This entry seeks the biaxial strain in the (001) plane at which MnFeCo3Ni3 (P4mm) has a density of 9.053 g/cm³. A deviation of 0.020 g/cm³ is accepted. The runs use PBEsol in VASP 6.6.1. The permitted settings are 0, +1.2, +2.4 and +3.6 %. Runs at other settings are not possible.

Run one is at 0 %. It gives 9.112 g/cm³.

The result up to now is too high. The relevant fact is that stretching a crystal usually lowers its density. This points toward +2.4 %. At +2.4 % the value is 8.926 g/cm³.

The last two runs define a straight line. It meets the target at about +0.8 %. At +1.2 %, the nearest setting, the value is 9.014 g/cm³.

The settings 0 % and +1.2 % are neighbours among those available. The target of 9.053 g/cm³ lies between their results. Neither result is within the tolerance. The closer of the two is +1.2 %, with 9.014 g/cm³. A straight line between the two results reaches the target at about +0.7 %.